The question is which of 9 crystals of space group P2 has a maximum zone-centre phonon frequency without LO shift of 1075.9 cm⁻¹, within 10.0 cm⁻¹. The maximum zone-centre phonon frequency without LO shift is calculated with r2SCAN in the unnamed plane-wave code, for one candidate at a time.

Below, the mean nearest-neighbour distance of each candidate is given. All values stem from earlier calculations.

```json
[
  {"candidate": "ZrTi3O8", "mean nearest-neighbour distance (Å)": 1.89},
  {"candidate": "SiGeO4", "mean nearest-neighbour distance (Å)": 1.65},
  {"candidate": "SnSiO4", "mean nearest-neighbour distance (Å)": 1.71},
  {"candidate": "TaNbIn2O8", "mean nearest-neighbour distance (Å)": 1.96},
  {"candidate": "TaNbGa2O8", "mean nearest-neighbour distance (Å)": 1.92},
  {"candidate": "ZrSiO4", "mean nearest-neighbour distance (Å)": 1.71},
  {"candidate": "Sc2TaNbO8", "mean nearest-neighbour distance (Å)": 1.95},
  {"candidate": "TaNbBi2O8", "mean nearest-neighbour distance (Å)": 2.00},
  {"candidate": "HfSiO4", "mean nearest-neighbour distance (Å)": 1.71}
]
```

Earlier results for crystals of space group P2 show that those with a larger mean nearest-neighbour distance mostly have a lower maximum zone-centre phonon frequency without LO shift. This guides the choice. SiGeO4 is the first candidate. Its maximum zone-centre phonon frequency without LO shift is 1122.6 cm⁻¹. This lies above the target. A crystal with a larger mean nearest-neighbour distance is tried next: SnSiO4, at 1.71 Å. The result is 1078.0 cm⁻¹. This is the crystal that was looked for. The search ends here.